Target: a volume per atom of 12.90 Å³ for AlGa3In4N8 (Pm), within 0.03 Å³. Parameter: biaxial strain in the (001) plane. Method: PET-OMAD-S in UPET. Settings other than -2, -1, 0, +1 and +2 % cannot be run.

Run 1 at 0 % gives 13.20 Å³. The last value is too high. Because stretching a crystal usually gives it more volume, the search moves to -2 %. The result there is 12.90 Å³. This is within the tolerance, and the search ends.